A target volume per atom of 25.778 Å³, with a tolerance of 0.020 Å³, is set for Ga4TeSeS2 (P3m1). The required biaxial strain in the (0001) plane is located by calculations with rVV10 in VASP 6.6.1. The available settings are limited to 0, +0.5, +1 and +1.5 %.

A value of 25.455 Å³ results from the initial run at 0 %.

Because stretching a crystal usually gives it more volume, and the value so far is too low, the search was moved to +1 %. A value of 25.764 Å³ was found. This meets the target: at +1 %, a value of 25.764 Å³ is obtained.